### On the biaxial strain in the (001) plane required for a target density in K2LiVS4 (Fddd)

At which biaxial strain in the (001) plane the density of K2LiVS4 (Fddd) reaches 2.23 g/cm³, within 0.01 g/cm³, is determined below by a series of PBEsol calculations in GPAW. The available runs are restricted to the settings -2, -1, 0, +1 and +2 %.

The first run, at 0 %, gives 2.20 g/cm³.

The last value was too low. Because stretching a crystal usually lowers its density, the search continued at -1 %, where the value is 2.23 g/cm³.

The result agrees with the target of 2.23 g/cm³ within the tolerance, so no further run is needed.